Among 8 elemental crystals, we calculate the Young's modulus of one candidate at a time with MACE-MPA-0 in MACE 0.3.16, looking for one within 8.00 GPa of 52.93 GPa.

The mean nearest-neighbour distance of every candidate is known from previous calculations. Here they are:

```
candidate,mean nearest-neighbour distance (Å)
Pb (fcc),3.5360
As (Pm-3m),2.7249
Cu (fcc),2.5738
Ge (R-3),2.5048
Sn (I4_1/amd),3.0844
Si (P6_3/mmc),2.3678
Fe (hcp),2.4089
Fe (bcc),2.4912
```

For elemental crystals, earlier results show that mean nearest-neighbour distance and Young's modulus tend to move in opposite directions: a larger mean nearest-neighbour distance mostly means a lower Young's modulus. We use this to pick the next candidate.

The first candidate is Pb, with a Young's modulus of 27.40 GPa. The result is below the target, so we turn to a crystal with a smaller mean nearest-neighbour distance, namely Sn (3.0844 Å), which gives 33.32 GPa. That is too low, so the next pick has a smaller mean nearest-neighbour distance: As, at 2.7249 Å. It gives 111.35 GPa. Here the search runs out of options. The results and the rule behind the search agree that the mean nearest-neighbour distance should lie between 2.7249 Å and 3.0844 Å, and no candidate we have not yet tried comes within those bounds. For comparison, Sn got closest, at 33.32 GPa.